We look for a band gap of 1.02 eV, within 0.10 eV, among 11 crystals that contain chlorine. Each candidate is calculated separately. The method is r2SCAN, the unnamed program. For each candidate, earlier calculations provide the formation energy. The following table collects them.

```
candidate	structure	formation energy (eV/atom)
CsRbPb2Cl6	Pmn2_1	-1.766
Cs2PtCl6	Fm-3m	-1.527
Cs2Ca2Br3Cl3	Pmm2	-2.489
CsSn2Cl5	I4/mcm	-1.479
CoPtCl6	R-3	-0.714
Cs6Cl4O	R-3c	-1.966
In2AuCl3	P-3m1	-0.569
Cs2PtI2Cl2	Cmmm	-1.434
CsRbPb2IBr2Cl3	Pmm2	-1.591
Cu4Br3Cl	P-43m	-0.452
AgCl	Cmcm	-0.614
```

Among crystals that contain chlorine, a higher formation energy mostly goes with a smaller band gap. Earlier results show this. It guides our choice.

We begin with Cs2Ca2Br3Cl3 and obtain 5.43 eV. This is too high. So we pick a crystal with a higher formation energy: In2AuCl3, with -0.569 eV/atom. It gives 1.40 eV. The value is above the target. Next comes Cu4Br3Cl, whose formation energy is higher at -0.452 eV/atom. The result is 0.92 eV. This is the crystal we want. It took three runs to find it.